Target: product of resistivity and mean free path of Li2AuGe (F-43m) equal to 11.100 ×10⁻¹⁶ Ω m² ± 0.030 ×10⁻¹⁶ Ω m², varying the pressure. Method: PBE, run in GPAW. The set of permitted settings is restricted to 0, 1.5, 3 and 4.5 GPa.

At 0 GPa the calculation yields 11.327 ×10⁻¹⁶ Ω m². With 3 GPa, the next run gives 10.955 ×10⁻¹⁶ Ω m². This setting was chosen because the first run, made at the outermost available setting, gave a value above the target, which leaves settings on one side only. From the last two runs a linear estimate gives about 1.8 GPa, so the next run is at 1.5 GPa, the nearest setting to it. It returns 11.103 ×10⁻¹⁶ Ω m². The tolerance is met, and no further runs are needed. The search took three runs.